I had 15 crystals of space group P4/mmm and wanted one with a density of 1.658 g/cm³, give or take 0.400 g/cm³. Using PBE in Quantum ESPRESSO, I calculated the density for one candidate after another.

The mean atomic mass is already known for all candidates, as listed here:

```
candidate  mean atomic mass (u)
Mg2NiAu                      76
Li2HCl                       13
NaLiIn2O2                    49
MnCu3                        61
Pb2SbCl                     143
AuPd                        152
Li2PbPN                      53
CoCu6Ag                      69
BaHfAl2O6                    47
CdPbTeS                     120
PdRh                        105
HfGe2SnO6                    54
RhRe                        145
MgTiCu2                      50
GaInSb2                     107
```

In earlier results for crystals of space group P4/mmm, a higher mean atomic mass is mostly paired with a higher density. I used that pattern to decide which candidate to try.

The first candidate is CdPbTeS, and its density comes out as 6.946 g/cm³. The value is too high, so the next candidate has a lower mean atomic mass: MnCu3, at 61 u, giving 8.147 g/cm³. That step with MnCu3 took me further from the target, which shows that the mean atomic mass is not everything. The search goes on. Since the value is too high, I chose Li2HCl, with a mean atomic mass of 13 u, which is lower. The result is 1.509 g/cm³. That meets the target of 1.658 g/cm³, so this crystal is the one.